Runs with HSE06@PBE in GPAW 26.7.0 determine at which pressure the band gap of YAlO3 (P3m1) equals 4.995 eV, within 0.020 eV. All calculations use structures relaxed beforehand with PBEsol. For this question, the workflow performs runs at 0, 2, 4 and 6 GPa and at no intermediate setting.

A first run at 0 GPa returns 4.622 eV.

An extreme setting gives the first value, and that value is too low. The search therefore continues on the one remaining side with 2 GPa, which returns 4.766 eV.

The last two runs, joined by a straight line, point to roughly 5.2 GPa. At 6 GPa, the nearest available setting, the result is 5.004 eV.

The target of 4.995 eV is met within the tolerance, so no further run is needed.

The following table collects every run from this report in the order of execution.

```
pressure (GPa)  band gap (eV)
0                       4.622
2                       4.766
6                       5.004
```